At which pressure does ZrPtGe (half-Heusler) have a mean nearest-neighbour distance of 2.6713 Å, within 0.0020 Å? This is determined with PBE calculations in SIESTA 5.4.2. The answer must come from runs at 0, 2, 4 and 6 GPa, since these are the only settings that can be computed.

The first run, at 0 GPa, gives 2.6892 Å.

The value is too high. Since pressure usually brings the atoms closer together, the next run uses 4 GPa, which gives 2.6671 Å.

The runs at 0 GPa and 4 GPa bracket the target. At 2 GPa, between them, the result is 2.6779 Å.

Look at 2 GPa and 4 GPa. No other setting lies between them. The target of 2.6713 Å falls between their results. But both results miss the tolerance. So the search ends with 4 GPa as the closest, at 2.6671 Å. Drawing a straight line between the two results gives about 3.2 GPa.